Target: density of 6.0 g/cm³, tolerance 0.3 g/cm³, among 14 crystals of space group Imm2 that contain nitrogen. Density is computed per candidate, using r2SCAN in VASP.

The table lists the known mean atomic mass of each candidate.

| candidate | mean atomic mass (u) |
|---|---|
| Al3Sb2N | 56.41 |
| Zr8TeSe3N8 | 60.32 |
| Al3As2N | 40.80 |
| Al3P2N | 26.15 |
| Zr2HfTiNbN5 | 57.17 |
| Al3SbN2 | 38.45 |
| TiVMoN3 | 39.46 |
| TaNb2CN2 | 67.80 |
| Al2GaP2N | 33.27 |
| Hf3Si3N8 | 52.27 |
| Al3Ga2P4N | 35.83 |
| Nb2CrCN2 | 46.31 |
| Ti2Mo2CN3 | 42.71 |
| Hf2NbCN2 | 81.65 |

Guide for the selection: in earlier results for crystals of space group Imm2 that contain nitrogen, mean atomic masses and densities mostly rise together. Run 1, Al3P2N: 2.6 g/cm³. The result is below target, so Nb2CrCN2, with a higher mean atomic mass of 46.31 u, is next. It gives 7.4 g/cm³. Line through the last two results: mean atomic mass ≈ 40.43 u. Nearest candidate left is Al3As2N at 40.80 u. It gives 3.8 g/cm³. From a linear estimate, the target lies at a mean atomic mass of about 44.17 u. Ti2Mo2CN3 has 42.71 u and yields 7.1 g/cm³. Search closed without a match. From the results so far and the selection rule, the wanted crystal should have a mean atomic mass between 40.80 u and 42.71 u, but none of the untried candidates falls in that range. Closest result: 7.1 g/cm³ for Ti2Mo2CN3.